The strain along [001] under uniaxial stress that brings Sr2ZrRuO6 (I4/m) to the wanted mean nearest-neighbour distance

At what strain along [001] under uniaxial stress does Sr2ZrRuO6 (I4/m) reach a mean nearest-neighbour distance of 2.141 Å, to within 0.001 Å? I run PBE calculations in VASP to answer that. The available runs cover -2, -1, 0, +1 and +2 %, with nothing in between.

The first result, at -1 %, is 2.131 Å. So far the value comes out too low. I choose +1 % next because stretching a crystal usually moves its atoms apart, and it gives 2.142 Å. That result is close enough to 2.141 Å, and the search ends after two runs.